Finding the biaxial strain in the (001) plane that gives GaAl3N4 (Cm) a chosen minimum direct gap

The minimum direct gap of GaAl3N4 (Cm) depends on the biaxial strain in the (001) plane. We look for the biaxial strain in the (001) plane that gives 3.863 eV, within 0.010 eV. For this we run LDA calculations in CP2K. The runs are limited to -2.25, -1.5, -0.75 and 0 %.

We start at 0 %. The result is 3.767 eV.

The first run sits at one end of the available settings. Its value is too low. Settings on one side remain to be tried. Next comes -1.5 %, with a result of 3.887 eV.

The target lies between the results at -1.5 % and 0 %. So the next run is at -0.75 %, between the two. It gives 3.834 eV.

Here the target of 3.863 eV lies between two neighbouring settings, -1.5 % and -0.75 %. Neither of their results is within the tolerance. Of the two, -1.5 % comes closest, at 3.887 eV. Interpolating linearly, the target would be met at about -1.16 %.